Which pressure brings SrZrTi2O6 (P4/mmm) to the target mean nearest-neighbour distance?

At which pressure does the mean nearest-neighbour distance of SrZrTi2O6 (P4/mmm) come to 2.075 Å, within 0.002 Å? We answer this with MACE-MPA-0 calculations in MACE. The workflow supports runs at 0, 4, 8, 12 and 16 GPa and at no other settings.

The starting point is 0 GPa, with a result of 2.087 Å.

The value so far is too high. Since pressure usually brings the atoms closer together, the next setting to try is 8 GPa, which gave 2.062 Å.

From a straight line through the two latest points, the target should lie near 3.8 GPa. At 4 GPa, the nearest available setting, we get 2.074 Å.

That is inside the tolerance for a target of 2.075 Å, so we stop after three runs.